At which thickness of a film with (100) faces does the mean nearest-neighbour distance of InAlN2 (Pna2_1) come to 1.921 Å, within 0.003 Å? Calculations with PBEsol in VASP answer this. Runs are possible at 5.7, 8.6, 11.4 and 14.3 Å only.

The search begins at 11.4 Å, which yields 1.910 Å. The value is too low, and a single run gives no direction, so the next run uses 8.6 Å. It yields 1.894 Å.

The direction was wrong. The next run, at 14.3 Å on the opposite side, gives 1.920 Å. The value falls within the tolerance of the target, which ends the search.